Target: a density of 5.5 g/cm³, within 0.2 g/cm³. Candidates: 13 crystals of space group C2/m that contain oxygen. Method: PBEsol in the unnamed code, one candidate per run.

Known values of the mean atomic mass for all candidates are given in the following table.

| candidate | mean atomic mass (u) |
|---|---|
| TiO | 31.9 |
| Na2CO3 | 17.7 |
| NaAuO2 | 63.0 |
| BaBiO3 | 78.9 |
| Ba2TaBiO6 | 76.1 |
| MnCuO2 | 37.6 |
| LiMnO2 | 23.5 |
| Sc2Si2O7 | 23.5 |
| In2Ge2O7 | 44.3 |
| V2O5 | 26.0 |
| In2Si2O7 | 36.2 |
| La2Y4O9 | 51.8 |
| TaAlO4 | 45.3 |

For crystals of space group C2/m that contain oxygen, earlier results indicate that a higher mean atomic mass mostly goes with a higher density. The next candidate is chosen on this basis. In2Si2O7 is calculated first and gives 5.0 g/cm³. Below target. Next is In2Ge2O7, with a higher mean atomic mass (44.3 u). Result: 5.7 g/cm³. This meets the target of 5.5 g/cm³, so the search ends with this crystal after two runs.